The pressure at which NaAuRe2O8 (I-4) reaches a target lattice parameter a

We look for the pressure at which the lattice parameter a of NaAuRe2O8 (I-4) reaches 5.264 Å within 0.010 Å, and answer this with PET-OMAD-S calculations in UPET 0.3.1. Only the settings 0, 1.5, 3, 4.5 and 6 GPa are open to calculation.

The search begins at 1.5 GPa, where the result is 5.321 Å.

So far the result is too high, and pressure usually shortens the lattice parameters. The search therefore continues with 4.5 GPa and obtains 5.209 Å.

From a linear estimate through the last two runs, the target lies at about 3.0 GPa. The closest setting we can use is 3 GPa, which gives 5.258 Å.

The result meets the target within the tolerance, and the search stops after three runs.